### Picking one of the films that contain oxygen by its ionisation energy

Here the question was which of 9 films that contain oxygen reaches an ionisation energy of 5.007 eV, to within 0.100 eV. The candidates were done one after another with PBE in VASP. We already have the mean nearest-neighbour distance of each candidate from previous calculations. They are:

```
candidate       crystal structure                    film  mean nearest-neighbour distance (Å)
LaAlO3(11-20)                R-3c                  10.8 Å                               1.9851
Y2SeO2(11-20)               P-3m1                   7.7 Å                               2.3287
ScPO4(110)               I4_1/amd                   4.7 Å                               1.6520
Zr2Hf3O10(001)                  –  8 Å, Zr at the surface                               2.0183
Na2HgO2(110)               I4/mmm                   4.9 Å                               2.1402
Y2O3(11-20)                 P-3m1                   3.7 Å                               2.1207
AlGaO3(11-20)                 R-3                   9.9 Å                               1.8652
RbAlO2(100)                Pna2_1                   8.5 Å                               1.9999
MgSiO3(001)                  Pnma                   4.8 Å                               1.7827
```

The choice is guided by earlier results for films that contain oxygen: in those, a larger mean nearest-neighbour distance mostly came with a lower ionisation energy. The search begins with AlGaO3(11-20). Its ionisation energy is 7.055 eV. Too high, so the next choice is a crystal whose mean nearest-neighbour distance is larger. That is Na2HgO2(110), at 2.1402 Å, and it comes out at 4.772 eV. A linear estimate from the last two runs gives a mean nearest-neighbour distance of roughly 2.1119 Å. The nearest crystal still available is Y2O3(11-20) (2.1207 Å), with a result of 4.604 eV. This time the rule of thumb failed: Y2O3(11-20) ended up further from the target. Clearly there is more to it than the mean nearest-neighbour distance, but the search continues. Since the value falls short, the next candidate is Zr2Hf3O10(001), whose mean nearest-neighbour distance of 2.0183 Å is smaller. The result is 5.057 eV. That is close enough to 5.007 eV, so the search stops with this crystal.